Sc5AlN6 (C2/m): finding the right biaxial strain in the (001) plane for a target in-plane stress

At which biaxial strain in the (001) plane does the in-plane stress of Sc5AlN6 (C2/m) come to 8.38 GPa, give or take 0.90 GPa? We answer this with PBE runs in GPAW 26.7.0. The available settings are limited to -2, -1, +1 and +2 %, and the answer must be sought among these.

We started at -1 % and got -4.73 GPa.

+2 % is the next setting to try, since the current value is too low and more stretching needs more tensile stress. It comes out at 8.07 GPa. Close enough to 8.38 GPa, so we're done.